# Search among crystals of space group Cmmm for a given volume per atom

Out of 11 crystals of space group Cmmm, I want one whose volume per atom comes to 13.0 Å³ within 0.3 Å³. The calculations use MACE-MPA-0 in MACE, and I do them for one candidate at a time. The mean atomic mass is already known for every candidate and is listed below.

```json
[
  {"candidate": "MgNb2O6", "mean atomic mass (u)": 34},
  {"candidate": "W3Mo", "mean atomic mass (u)": 162},
  {"candidate": "Hf3TiGe4", "mean atomic mass (u)": 109},
  {"candidate": "TaNF", "mean atomic mass (u)": 71},
  {"candidate": "LuNbO4", "mean atomic mass (u)": 55},
  {"candidate": "BiSbSeO2", "mean atomic mass (u)": 88},
  {"candidate": "ZrHf2VO8", "mean atomic mass (u)": 52},
  {"candidate": "W2TeO9", "mean atomic mass (u)": 53},
  {"candidate": "La2LuAl3O9", "mean atomic mass (u)": 45},
  {"candidate": "ZrHfCo4Si4", "mean atomic mass (u)": 62},
  {"candidate": "RuSnSe4", "mean atomic mass (u)": 89}
]
```

For crystals of space group Cmmm, earlier results link a higher mean atomic mass to a larger volume per atom in most cases. That guided which candidate I took. First run: La2LuAl3O9, giving 10.7 Å³. The value lies below the target, which points to a higher mean atomic mass. The next candidate is ZrHfCo4Si4, with 62 u, and it yields 13.5 Å³. From the last two runs, a straight line reaches the target at a mean atomic mass of about 59 u. I took LuNbO4 (55 u), the nearest one left, and got 13.1 Å³. This crystal meets the criterion, so I stopped after three runs.